We look for a crystal with an effective hole mass of 0.25 mₑ, within 0.06 mₑ, among 10 crystals of space group Pm, calculating one candidate after another with PBE in Quantum ESPRESSO 7.5.

The band gap of every candidate is known from earlier calculations and is listed here.

| candidate | band gap (eV) |
|---|---|
| TiSiSn2O8 | 1.5 |
| BaCa7Zn4S12 | 2.3 |
| GaInB2N4 | 1.9 |
| Al2Ga6P7N | 0.8 |
| HfSi2GeO8 | 2.0 |
| BeCd2HgTe4 | 0.6 |
| Al4GaInB2P8 | 0.7 |
| BeCd2HgS4 | 1.0 |
| TiSnPb2O6 | 1.9 |
| BeCd2HgSe4 | 0.4 |

Among crystals of space group Pm, a larger band gap has usually gone hand in hand with a larger effective hole mass. That pattern steers the search.

The search opens with GaInB2N4, and the result is 0.70 mₑ. Since the value is above the target, a crystal with a smaller band gap comes next. TiSiSn2O8, whose band gap is 1.5 eV, yields 1.67 mₑ. The result for TiSiSn2O8 is further from the target than before, against the rule of thumb, which means the band gap does not tell the whole story. The search goes on regardless. To bring the value down, the next choice has a smaller band gap: BeCd2HgSe4, at 0.4 eV, giving 0.15 mₑ. A straight line through the last two points suggests a band gap near 0.5 eV. Of those left, BeCd2HgTe4 (0.6 eV) comes closest, and yields 0.14 mₑ. Contrary to the rule of thumb, BeCd2HgTe4 takes us further from the target, a reminder that the band gap is not the whole story. We carry on. To bring the value up, the next choice has a larger band gap: Al4GaInB2P8, at 0.7 eV, giving 0.29 mₑ. This crystal is the one the search set out to find.